Finding a target volume per atom within crystals that contain phosphorus

Task: among 13 crystals that contain phosphorus, find one with a volume per atom of 23.59 Å³, within 0.40 Å³. The volume per atom is calculated one candidate at a time with PBE in the unnamed code.

For all candidates, the mean atomic mass is available beforehand:

```
candidate         mean atomic mass (u)
BP3 (I4/mmm)                     25.93
Ga2P3 (Pm-3m)                    46.47
SiP5 (P6/mmm)                    30.49
BaMgPF (P4/nmm)                  52.90
CsNaP2 (P4/mmm)                  54.46
NbP (I4_1/amd)                   61.94
ZnPtP2Te3 (R-3m)                100.74
Zn2P (P4/nmm)                    53.91
Ge2SnP2 (P4/mmm)                 65.18
GaBiP4 (F-43m)                   67.10
ScBSbP3 (P4/mmm)                 45.07
B2P (I4_1/amd)                   17.53
Sb3P2 (R-3m)                     85.45
```

In earlier results on crystals that contain phosphorus, mean atomic masses and volumes per atom mostly rise together: a higher mean atomic mass, a larger volume per atom. That guides the choice.

A first run on ScBSbP3 returns a volume per atom of 22.12 Å³. To bring the value up, the next candidate has a higher mean atomic mass: BaMgPF (52.90 u). It returns 22.48 Å³. Linear estimate from the last two results: a mean atomic mass near 77.04 u. Of the remaining candidates, Sb3P2, at 85.45 u, comes nearest. Result: 23.71 Å³. With this result, the crystal sought is identified.